Among 12 crystals that contain thallium, which one has a minimum direct gap of 1.092 eV? The tolerance is 0.070 eV. Candidates are calculated one after another with LDA (VWN) in FLEUR. The atomic positions and cell shapes were taken from a prior r2SCAN relaxation.

For every candidate, the mean atomic mass is known in advance. It is listed below.

```
candidate  structure  mean atomic mass (u)
YTlS2       P6_3/mmc                  89.4
InTlS2      P6_3/mmc                  95.8
InTlS2        I4/mcm                  95.8
AlTlCdTe4        I-4                 122.0
InTlTe2       I4/mcm                 143.6
CsScTl2F6       I4/m                  70.1
ScTlS2      P6_3/mmc                  78.4
Tl3AsS3          R3m                 112.0
NaTl2RhF6      Fm-3m                  64.9
InTlSe2       I4/mcm                 119.3
Tl3SbBr6       Fm-3m                 121.4
YTlS2           R-3m                  89.4
```

Earlier results for crystals that contain thallium show that those with a higher mean atomic mass mostly have a smaller minimum direct gap. This trend guides the choice of candidates. The calculation for YTlS2 (P6_3/mmc) comes first. It yields 2.355 eV. The value is above the target. The next candidate needs a higher mean atomic mass. InTlSe2 has 119.3 u and gives 0.531 eV. A straight line through the last two results puts the target at a mean atomic mass of about 110.1 u. Of the crystals left, Tl3AsS3 comes nearest with 112.0 u, and it gives 1.032 eV. This is the crystal that was looked for. No further candidates need to be checked.